A screen of films that contain sodium for a target ionisation energy

Among 9 films that contain sodium, we look for one with an ionisation energy of 4.229 eV, within 0.100 eV, calculating the ionisation energy with HSE06@PBE in GPAW 26.7.0 for one candidate at a time. We used structures that had previously been relaxed with PBE. Earlier calculations give the band gap for every candidate, as summarised in the following table.

\begin{tabular}{lrrr}
\hline
candidate & crystal structure & film & band gap (eV) \\
\hline
NaNO2(010) & Imm2 & 8.2 Å & 3.74 \\
Na2SO4(001) & Fddd & 6.2 Å & 6.33 \\
NaLiC2(100) & Imm2 & 8.1 Å & 4.83 \\
KNaGeF6(110) & F-43m & 11.7 Å & 7.58 \\
Na2LiGaAs2(110) & Cmce & 4.6 Å & 1.41 \\
RbNaICl(110) & P4mm & 6.5 Å & 4.98 \\
NaLaSeO(11-20) & R3m & 10.0 Å & 2.64 \\
NaYO2(11-20) & R-3m & 5.1 Å & 3.33 \\
K2NaCl3(110) & I4/mmm & 12.4 Å & 6.08 \\
\hline
\end{tabular}

For films that contain sodium, earlier results indicate that the ionisation energy is mostly higher where the band gap is larger. We rely on this when choosing candidates.

Calculating Na2SO4(001) first, we find an ionisation energy of 8.373 eV.

To bring the result down, we pick a crystal with a smaller band gap, namely NaLaSeO(11-20) (2.64 eV), and obtain 4.804 eV.

The last two results, joined by a straight line, suggest a band gap of about 2.05 eV. Among the remaining crystals, Na2LiGaAs2(110) with 1.41 eV is closest. Its result is 4.193 eV.

The result falls within the tolerance, so this is the crystal the search was after.